**Selecting from erbium-doped crystals by maximum gap near the Fermi level**

This search aims to identify, among 9 erbium-doped crystals, one whose maximum gap near the Fermi level equals 3.52 eV within 0.10 eV. The maximum gap near the Fermi level of each candidate is computed individually with PBEsol in the unnamed code. The distance to the site's neighbours of each candidate is known from earlier calculations and is listed below.

\begin{tabular}{lrrr}
\hline
candidate & crystal structure & defect & mean distance to neighbours (Å) \\
\hline
La2O3 & P-3m1 & Er-doped, cell of 45 atoms & 2.416 \\
ZnSnP2 & I-42d & Er-doped, cell of 32 atoms & 2.666 \\
LaAlO3 & R-3c & Er-doped, cell of 40 atoms & 2.635 \\
HfO2 & P4\_2/nmc & Er-doped, cell of 24 atoms & 2.219 \\
BaTiO3 & Amm2 & Er-doped, cell of 40 atoms & 2.128 \\
PbTe & rock salt & Er-doped, cell of 32 atoms & 3.156 \\
SiO2 & P3\_221 & Er-doped, cell of 27 atoms & 2.043 \\
Al2O3 & Pbcn & Er-doped, cell of 40 atoms & 2.199 \\
CaF2 & fluorite & Er-doped, cell of 24 atoms & 2.376 \\
\hline
\end{tabular}

The choice of the next candidate is guided by earlier results for erbium-doped crystals, in which a larger distance to the site's neighbours is mostly accompanied by a smaller maximum gap near the Fermi level.

The search starts with Er-doped SiO2, for which the calculation gives 4.70 eV. The result lies above the target. Moving to a larger distance to the site's neighbours, the next candidate is Er-doped La2O3 (2.416 Å), which gives 2.44 eV. From the last two results, a straight line gives a distance to the site's neighbours of about 2.238 Å as the estimate for the target. The candidate closest to it among those remaining is Er-doped HfO2 (2.219 Å), for which the calculation gives 3.47 eV. This satisfies the tolerance, so the crystal is the one sought. The search required three runs in total.